It was to be determined at which biaxial strain in its plane the band gap of In6TeSe3S2 (single layer) comes to 2.4 eV within 0.1 eV. Calculations were performed with GPAW at the HSE06@PBE level. All structures had been relaxed previously, using PBE. For this search, computations are limited to the settings -1.2, 0, +1.2 and +2.4 %.

The first run, at 0 %, gave 2.1 eV. The first value lies below the target. To establish which way to proceed, a second run was carried out at +2.4 %. The result was 1.7 eV. According to a straight line through the last two runs, the target lies at about −1.8 %. The closest setting available, −1.2 %, gave 2.4 eV. The target of 2.4 eV is thus met within the tolerance, and the search is ended after three runs.